### Searching crystals that contain antimony for a given bulk modulus

This entry searches 10 crystals that contain antimony for a bulk modulus of 54.6 GPa within 0.8 GPa, calculating one candidate at a time by r2SCAN in VASP.

The mean nearest-neighbour distance of each candidate is known from earlier calculations and is listed below.

| candidate | structure | mean nearest-neighbour distance (Å) |
|---|---|---|
| MgSb2O6 | P-42_1m | 1.934 |
| AlGaSbAs | I2_12_12_1 | 2.517 |
| CaMg2Sb2 | P-3m1 | 2.934 |
| CsHgSb | P6_3/mmc | 3.247 |
| Ga3Sb2As | Imm2 | 2.529 |
| GaSb | rock salt | 2.871 |
| Al3GaSb3As | Pm | 2.571 |
| In2SbAs | Pmm2 | 2.707 |
| GaSb | wurtzite | 2.652 |
| Cd2Si2Sb3As | C2 | 2.537 |

Earlier results for crystals that contain antimony show that those with a larger mean nearest-neighbour distance mostly have a lower bulk modulus, and I use this to guide the choice. For AlGaSbAs, the first candidate, the result is 63.3 GPa. That is too high, so I turn to a crystal with a larger mean nearest-neighbour distance: Cd2Si2Sb3As, whose mean nearest-neighbour distance is 2.537 Å. It gives 54.8 GPa. So this is the crystal the search was meant to find.